Target: a volume per atom of 16.10 Å³ for AlBP2 (Pm), within 0.01 Å³. Setting varied: strain along [001] under uniaxial stress. Method: PBE in GPAW. Values are available at -1, -0.5, 0, +0.5 and +1 %. Other settings have no entries.

Run 1 is at -1 %. The result is 16.05 Å³.

The current value is too low. The next setting is -0.5 %, because stretching a crystal usually gives it more volume. The result is 16.10 Å³.

This is within the tolerance. The search ends here.